Calculations with PBE in VASP 6.6.1 are used to search 12 crystals that contain carbon for a mean nearest-neighbour distance of 1.9028 Å, within 0.0200 Å. One candidate is calculated at a time. The mean atomic masses of the candidates are known beforehand and are tabulated below.

| candidate | structure | mean atomic mass (u) |
|---|---|---|
| Pt3Si3BC | Amm2 | 86.54 |
| WCO | C2/m | 70.62 |
| Nb4VC2N3 | P-6m2 | 48.86 |
| Si2GeC | P6_3mc | 35.20 |
| Hf4CS2N | P-31m | 100.51 |
| TiZnSeC | Pmm2 | 51.06 |
| Li3GeC2 | Imm2 | 19.58 |
| Si5GeC6 | P31m | 23.76 |
| Ta5NbV2C8 | P2/m | 74.73 |
| TaSnPbC | P3m1 | 129.72 |
| Zr3NbC4 | R-3m | 51.83 |
| Hf3Al3C5 | P6_3/mmc | 61.50 |

Within crystals that contain carbon, earlier results show a larger mean nearest-neighbour distance for most of those with a higher mean atomic mass. This serves as a guide in choosing among the candidates. The search begins with Zr3NbC4. Its mean nearest-neighbour distance is calculated as 2.3116 Å. The result lies above the target, so Si5GeC6 is taken next because of its lower mean atomic mass of 23.76 u. It gives 1.9006 Å. This crystal meets the target of 1.9028 Å within the tolerance and is the one sought.